We search 8 crystals with the wurtzite structure that contain nitrogen for one whose Young's modulus equals 276.3 GPa within 6.0 GPa. Each candidate requires a calculation with PBEsol, carried out in VASP. The following table gives the mean nearest-neighbour distance of the candidates, as obtained in earlier calculations.

```json
[
  {"candidate": "GaN", "mean nearest-neighbour distance (Å)": 1.94},
  {"candidate": "VN", "mean nearest-neighbour distance (Å)": 1.85},
  {"candidate": "MoN", "mean nearest-neighbour distance (Å)": 1.97},
  {"candidate": "InN", "mean nearest-neighbour distance (Å)": 2.16},
  {"candidate": "AlN", "mean nearest-neighbour distance (Å)": 1.89},
  {"candidate": "TaN", "mean nearest-neighbour distance (Å)": 1.97},
  {"candidate": "BN", "mean nearest-neighbour distance (Å)": 1.56},
  {"candidate": "NbN", "mean nearest-neighbour distance (Å)": 1.97}
]
```

Since earlier results for crystals with the wurtzite structure that contain nitrogen show that a larger mean nearest-neighbour distance mostly comes with a lower Young's modulus, the candidates are chosen with this in mind.

The first candidate is TaN, and its Young's modulus comes out as 194.3 GPa. Too low. We move to a smaller mean nearest-neighbour distance and take AlN, whose mean nearest-neighbour distance is 1.89 Å. The result is 300.1 GPa. From the last two results, a linear estimate places the target near a mean nearest-neighbour distance of 1.91 Å. GaN, with 1.94 Å, is the nearest candidate left and gives 272.4 GPa. The result falls within the tolerance, and the search among the crystals stops here after three runs.